**Matching a set density for Pd8Mo (I4/mmm) by varying the share of Pd replaced by Rh**

This entry records a search for the share of Pd replaced by Rh that brings the density of Pd8Mo (I4/mmm) to 12.42 g/cm³, with a tolerance of 0.02 g/cm³. Each run uses PBEsol in the unnamed code. Calculations are available only at 0, 12.5, 62.5, 87.5 and 100 %.

The first run, at 87.5 %, gives 12.37 g/cm³.

The result falls short of the target, and a second point is needed to see which way to go. At 100 % the value is 12.42 g/cm³.

The result is within the tolerance, and no further runs are needed.